## Tuning the strain normal to the plane of CrOsO6 (P4/mbm) by biaxial strain in the (001) plane

To establish the biaxial strain in the (001) plane at which the strain normal to the plane of CrOsO6 (P4/mbm) equaled 0.053 % to within 0.009 %, a series of r2SCAN calculations was run in VASP. Only the settings -1, -0.5, +0.5 and +1 % were available for the calculations.

At -1 %, the initial run resulted in 0.096 %. Because a crystal that is stretched in a plane usually gets thinner across it and the last result was too high, the search proceeded to -0.5 %. This run gave 0.047 %. The target of 0.053 % was thus met within the tolerance, and no further runs were made.